Here is how I searched the 14 crystals that contain caesium for one with a band gap of 1.10 eV, to within 0.20 eV. Each band gap was calculated separately with HSE06@PBE in GPAW. For the structures, I took the ones previously relaxed with PBE. For every candidate the mean atomic mass was already available, as the table below shows.

| candidate | structure | mean atomic mass (u) |
|---|---|---|
| CsAlSiO4 | P6_3 | 36.0 |
| CsRbInAgCl6 | F-43m | 65.4 |
| Cs3BrCl2 | P-6m2 | 91.6 |
| CsK3Br4 | Im-3m | 71.2 |
| CsRbZrCl6 | F-43m | 58.0 |
| Cs2InBiBrCl5 | I4mm | 84.7 |
| CsPbCl3 | I4/mcm | 89.3 |
| Cs2HgPdI6 | I4/mmm | 133.4 |
| Cs2RbGe3I9 | P-3m1 | 114.1 |
| Cs2BaPbI6 | P4/mmm | 137.2 |
| CsCdIF2 | Pmmm | 82.0 |
| Cs2RbSn3I9 | P-3m1 | 123.3 |
| Cs2RbPb3I9 | P-3m1 | 141.0 |
| CsLaS2 | R-3m | 84.0 |

For crystals that contain caesium, earlier results show the mean atomic mass and band gap mostly move in opposite directions: where the mean atomic mass is higher, the band gap is mostly smaller. That guided the choice.

I started with CsLaS2, whose band gap came out at 3.42 eV. That is too high, so next I took a crystal with a higher mean atomic mass: Cs2RbSn3I9, whose mean atomic mass is 123.3 u. It gave 0.77 eV. A straight line through the last two results puts the target at a mean atomic mass of about 118.4 u. Of the crystals left, Cs2RbGe3I9 comes nearest, at 114.1 u, and it gave 1.01 eV. That makes this crystal the one being looked for, and the search stops here.